## Search over biaxial strain in the (0001) plane for a chosen mean nearest-neighbour distance in CdNiSe2 (R3m)

Search over the biaxial strain in the (0001) plane for CdNiSe2 (R3m), target mean nearest-neighbour distance 2.435 Å, tolerance 0.001 Å. Method PET-OMat-S, program UPET. The calculations can be done at -0.8, 0, +0.8 and +1.6 % and at no other settings.

Run 1, at 0 %, gives 2.425 Å. So far the value is too low. The next run uses +1.6 %, chosen because stretching a crystal usually moves its atoms apart. It gives 2.435 Å. That meets the target 2.435 Å within tolerance. Search stopped after two runs.